**Screening crystals that contain lithium by maximum zone-centre phonon frequency without LO shift**

Among 14 crystals that contain lithium, the task is to find one with a maximum zone-centre phonon frequency without LO shift of 902.9 cm⁻¹, within 20.0 cm⁻¹. Candidates were run with MACE-MPA-0 in MACE, one by one.

The table lists the bulk modulus of the candidates, as obtained in earlier calculations.

```
candidate    structure  bulk modulus (GPa)
Li2Mn3CdO8        R-3m               93.21
RbLiSO4           P6_3               35.42
Li6NiPb2         P-62m               27.70
Li6HgCl8         Fm-3m               32.52
LiMg2Sc3In2      P-4m2               50.41
Li2TiWO6            R3              103.24
Li16Ta2P8O         R-3               47.80
Li5TiAs2N       P4/mmm               48.03
Li4MgPbO4         C2/m               72.01
Li2PbO3         Cmc2_1               60.26
LiPTeO6           Imma              134.23
LiRePb2O6        Fm-3m               78.96
Li2BiSbO6         P4/m              123.77
Li4HgRh2Pb         R3m               66.36
```

For crystals that contain lithium, previous calculations suggest a simple rule: where the bulk modulus is higher, the maximum zone-centre phonon frequency without LO shift is mostly higher. The next candidate is picked accordingly.

First in line is Li5TiAs2N. Its maximum zone-centre phonon frequency without LO shift is 587.2 cm⁻¹. The value falls short, which points to a crystal with a higher bulk modulus. Next is Li2Mn3CdO8 (93.21 GPa), giving 604.7 cm⁻¹. Below the target, so the search turns to a higher bulk modulus. For LiPTeO6, with a bulk modulus of 134.23 GPa, the result is 914.3 cm⁻¹. This crystal meets the target of 902.9 cm⁻¹ and is the one we wanted. The search took three runs.